Search among films with (10-10) faces for a crystal with a specified ionisation energy

To identify a crystal with an ionisation energy of 10.1 eV (tolerance 0.2 eV) among 16 films with (10-10) faces, PBEsol calculations were run in VASP for one candidate at a time. Earlier calculations had given the band gap of every candidate. These values are collected in the following table.

\begin{tabular}{lrrr}
\hline
candidate & crystal structure & film & band gap (eV) \\
\hline
Sc5AlN6(10-10) & P31m & 5.4 Å & 1.0 \\
CuH(10-10) & wurtzite & 12.2 Å & 0.4 \\
HgS(10-10) & P3\_221 & 8.3 Å & 1.2 \\
AlF3(10-10) & R-3c & 4.3 Å & 6.4 \\
C(10-10) & P6\_3/mmc & 6.5 Å, H-capped & 2.3 \\
HgSe(10-10) & wurtzite & 7.5 Å & 0.5 \\
ScAl3In2N6(10-10) & P31m & 9.8 Å & 1.6 \\
Pb3Te2Se(10-10) & P-3m1 & 7.7 Å & 0.6 \\
SiC(10-10) & wurtzite & 10.7 Å, H-capped & 2.6 \\
Al6SeC3S2(10-10) & P31m & 10.4 Å & 1.5 \\
ZnBe3Cd2Te3Se3(10-10) & P31m & 12.2 Å & 1.7 \\
LiAuF6(10-10) & R-3 & 5.8 Å & 0.7 \\
Al2GaInO6(10-10) & P-3m1 & 11.0 Å & 1.6 \\
BaNaBi(10-10) & P-62m & 14.8 Å & 0.3 \\
ZnO(10-10) & wurtzite & 5.6 Å & 1.3 \\
Li2ZrF6(10-10) & P-31m & 4.3 Å & 6.8 \\
\hline
\end{tabular}

Candidates were selected using the trend found earlier for films with (10-10) faces: a larger band gap mostly came with a higher ionisation energy.

The search began with Al2GaInO6(10-10), which gave 6.0 eV.

As the last result was too low, the search moved to a larger band gap and took AlF3(10-10) (6.4 eV), giving 10.0 eV.

This crystal met the requirement, and the search ended after two runs.